The task is to find the biaxial strain in the (0001) plane at which Si7SnC8 (P3m1) has an in-plane stress of 12.55 GPa, within 1.00 GPa. Calculations with r2SCAN, run in the unnamed plane-wave code, provide the answer. The available runs cover -2.4, -1.2, +1.2 and +2.4 % and nothing in between.

A first run at +1.2 % returns 6.40 GPa.

It is known that more stretching needs more tensile stress. With the current value too low, the search moves to +2.4 % and obtains 12.13 GPa.

This result falls inside the tolerance, and the search stops here.